**Density of InGaZnO4 (R3m) as a function of biaxial strain in the (0001) plane**

Target: a density of 6.20 g/cm³ (within 0.01 g/cm³) for InGaZnO4 (R3m). The biaxial strain in the (0001) plane is varied and each setting is calculated with PBE in the unnamed code. The entries for this crystal cover -1.6, -0.8, 0, +0.8 and +1.6 % and no other settings.

At 0 %, the starting point, the result is 6.14 g/cm³. The value so far is too low. Since stretching a crystal usually lowers its density, the next run uses −1.6 %, which gives 6.25 g/cm³. By linear estimate from the last two runs, the target lies near −0.87 %. The run at −0.8 %, the closest setting available, gives 6.19 g/cm³. This value is close enough to 6.20 g/cm³, so no further runs are needed. Total: three runs.